Which pressure gives AlCo (CsCl type) a density of 6.49 g/cm³, within 0.01 g/cm³? To find out, we calculate the density with MS2 in GPAW 26.7.0 at several settings. Only the settings 0, 3, 6 and 9 GPa are open to calculation, and no values in between can be tried.

The search opens with a run at 9 GPa, which gives 6.57 g/cm³. So far the value is too high. Physics gives a clear hint here: pressure raises the density. Following that hint, we move to 3 GPa and obtain 6.40 g/cm³. A straight line through the last two runs reaches the target at about 6.2 GPa. The nearest setting available is 6 GPa, which gives 6.49 g/cm³. The search is finished, since this value is close enough to 6.49 g/cm³. It took three runs.

All of these runs are gathered in the table that follows, listed in the order in which they were done.

| pressure (GPa) | density (g/cm³) |
|---|---|
| 9 | 6.57 |
| 3 | 6.40 |
| 6 | 6.49 |